Candidates are calculated one after another until one has a volume per atom of 11.021 Å³, within 0.100 Å³. The pool holds 10 crystals of space group P-42_1m. The method is SevenNet-0 in SevenNet.

The following table lists each candidate with its mean atomic mass.

| candidate | mean atomic mass (u) |
|---|---|
| VGaO4 | 30.78 |
| Sr2MgPb2O7 | 60.49 |
| SiGeO4 | 27.45 |
| Li2AgF6 | 26.19 |
| MgAs2O6 | 30.02 |
| ZrHfO4 | 55.62 |
| MgSb2O6 | 40.42 |
| TiVO4 | 27.13 |
| HfGeO4 | 52.52 |
| TaAlO4 | 45.32 |

Earlier results for crystals of space group P-42_1m show a trend. Those with a higher mean atomic mass mostly have a larger volume per atom. This guides the choice of candidate. The first candidate is ZrHfO4. Its volume per atom comes out as 13.025 Å³. The target is lower. Hence TaAlO4 is tried, whose mean atomic mass is lower at 45.32 u. Its value is 10.989 Å³. This result meets the target of 11.021 Å³. The search ends with this crystal.